**HgSe (P3_121): choice of biaxial strain in the (10-10) plane for a target mean nearest-neighbour distance**

For HgSe (P3_121), the biaxial strain in the (10-10) plane is varied until the mean nearest-neighbour distance comes within 0.0007 Å of 2.5330 Å. All runs use PBEsol in Quantum ESPRESSO. No setting other than 0, +1.5, +3 and +4.5 % is open for a run.

The first run, at 0 %, gives 2.5372 Å. The first run sat at the edge of the available settings. It came out too high. Settings on only one side are left to try. The run with +1.5 % gives 2.5334 Å. The result meets the target within the tolerance. No further runs are needed.